# Finding a crystal with a given Debye temperature among crystals of three elements

The task is to find, among 14 crystals of three elements, a crystal with a Debye temperature of 339.82 K. The tolerance is 10.00 K. The calculations use SevenNet-0 in SevenNet 0.13.0, one candidate at a time. The mean nearest-neighbour distance of every candidate is known from earlier calculations. It is shown below.

<table>
<tr><th>candidate</th><th>structure</th><th>mean nearest-neighbour distance (Å)</th></tr>
<tr><td>Co3Cu3Sn2</td><td>Pmm2</td><td>2.577</td></tr>
<tr><td>Ta3AgW4</td><td>Pm</td><td>2.742</td></tr>
<tr><td>TaNbW2</td><td>Heusler</td><td>2.810</td></tr>
<tr><td>YSc4N5</td><td>Immm</td><td>2.252</td></tr>
<tr><td>Ta6CN2</td><td>P-31m</td><td>2.180</td></tr>
<tr><td>Nd2CuS4</td><td>I4/mmm</td><td>2.534</td></tr>
<tr><td>SrPb2F6</td><td>P-3m1</td><td>2.555</td></tr>
<tr><td>LiNbS2</td><td>P3m1</td><td>2.518</td></tr>
<tr><td>Fe2Ni5Cu</td><td>Pmmm</td><td>2.478</td></tr>
<tr><td>MgCuO3</td><td>R-3</td><td>1.952</td></tr>
<tr><td>LuYO3</td><td>R32</td><td>2.219</td></tr>
<tr><td>HfVN2</td><td>P-6m2</td><td>2.155</td></tr>
<tr><td>TaRhRu2</td><td>P4/mmm</td><td>2.754</td></tr>
<tr><td>FeNi6Pt</td><td>P4/mmm</td><td>2.492</td></tr>
</table>

Earlier results for crystals of three elements help here. In them, mean nearest-neighbour distance and Debye temperature mostly move in opposite directions. The choice of candidate follows from this. Ta3AgW4 is the first candidate. It gives a Debye temperature of 198.75 K. The value lies below the target. So the next candidate should have a smaller mean nearest-neighbour distance. We take Fe2Ni5Cu, whose mean nearest-neighbour distance is 2.478 Å. The result is 364.13 K. The last two results define a straight line. That line reaches the target at a mean nearest-neighbour distance of about 2.517 Å. Of the candidates left, LiNbS2 is nearest (2.518 Å). It yields 314.14 K. This result is too low. A crystal with a smaller mean nearest-neighbour distance is tried next. That is FeNi6Pt, with a mean nearest-neighbour distance of 2.492 Å. It gives 341.87 K. This is within the tolerance of the target. This crystal is the one we were looking for.